At what biaxial strain in the (001) plane does the band gap of Sr2ZrSnO6 (I4/m) reach 4.657 eV, within 0.010 eV? We answer this with r2SCAN calculations in VASP. The settings open to us are limited to -0.75, 0, +0.75 and +1.5 %.

A first calculation at 0 % yields 4.802 eV. The value lies above the target, so a second point at -0.75 % was calculated to fix the direction. It gives 4.871 eV.

The last two points, joined by a straight line, meet the target at about +1.58 %. We used +1.5 %, the nearest setting, which gives 4.659 eV. This is close enough to 4.657 eV, and the search ends after three runs.